## Crystals that contain gallium: screening by effective hole mass

12 crystals that contain gallium. Looking for an effective hole mass of 0.23 mₑ (within 0.03 mₑ). One calculation per candidate, PBEsol in GPAW.

Each candidate already has a calculated minimum direct gap. The values are below.

\begin{tabular}{lr}
\hline
candidate & minimum direct gap (eV) \\
\hline
Al2GaInSb4 (Pmm2) & 0.555 \\
ZnGa2CdCu2S6 (P1) & 0.465 \\
Sr2CaGa3Sn3H3 (R3) & 0.575 \\
Ga4SeC2S (I-4) & 1.406 \\
Li2Ga2TeS3 (C2) & 2.428 \\
GaP (R-3m) & 1.104 \\
Al2GaSbAs2 (I-4m2) & 0.915 \\
AlGaIn2Se6 (Cm) & 0.839 \\
Al2GaBAs4 (P-42m) & 0.936 \\
ScAl2GaO6 (R3) & 4.633 \\
ScGaN2 (R-3m) & 2.852 \\
VGaC2 (R3m) & 1.386 \\
\hline
\end{tabular}

For crystals that contain gallium, a larger minimum direct gap mostly goes with a larger effective hole mass. That is from earlier results. We use it to pick the next candidate. Started with Al2GaSbAs2. Got 0.15 mₑ. Too low a result points to a larger minimum direct gap, and GaP, at 1.104 eV, is calculated next, yielding 0.21 mₑ. So this crystal meets the target of 0.23 mₑ. Search finished after two runs.